# Exercise: screening films with (010) faces for a chosen work function

The task is to find, among 13 films with (010) faces, a crystal whose work function is 4.95 eV within 0.03 eV. I run PBE in the unnamed code for one candidate after another.

For each candidate, the mean nearest-neighbour distance is known from earlier work, and I collect the values in the following table.

```
candidate       crystal structure    film  mean nearest-neighbour distance (Å)
NbMo(010)                    Cmmm   9.1 Å                               2.7209
TaNbP2(010)                  Imm2   6.7 Å                               2.4615
Nb3WSi8(010)                 Immm  12.2 Å                               2.5798
CuSn4(010)                   Ccce   6.0 Å                               2.7610
TiNbGe4(010)                 Amm2   7.4 Å                               2.6002
NiPtSiGe(010)              Pmc2_1  11.9 Å                               2.3708
CrSb2(010)                   Pnnm  10.3 Å                               2.7352
TiAl4W(010)                  Amm2   3.9 Å                               2.6671
ZrNb2(010)                   Fmmm   9.9 Å                               2.8337
TaNb3AsP3(010)                 Cm   6.7 Å                               2.4719
NiPtSi2(010)               Pmc2_1  17.6 Å                               2.3374
Mg2ZnCdO4(010)               Amm2   4.0 Å                               1.9423
Zr3HfO8(010)                 Immm   3.5 Å                               2.0607
```

For films with (010) faces, a larger mean nearest-neighbour distance has mostly gone with a smaller work function in earlier results, and this guides my choice.

1. The first candidate is CuSn4(010), and its work function comes out as 3.77 eV.
2. This is too low, so I take a crystal with a smaller mean nearest-neighbour distance next: Zr3HfO8(010), whose mean nearest-neighbour distance is 2.0607 Å. It gives 5.77 eV.
3. The last two results, joined by a straight line, point to a mean nearest-neighbour distance of about 2.3478 Å. I pick NiPtSi2(010), the nearest remaining candidate with 2.3374 Å, which gives 4.69 eV.

After three runs, I have not found the crystal I am looking for. The results so far and the rule that guided the search put its mean nearest-neighbour distance between 2.0607 Å and 2.3374 Å, but none of the candidates I have not yet tried falls in that range. The closest result was for NiPtSi2(010), at 4.69 eV.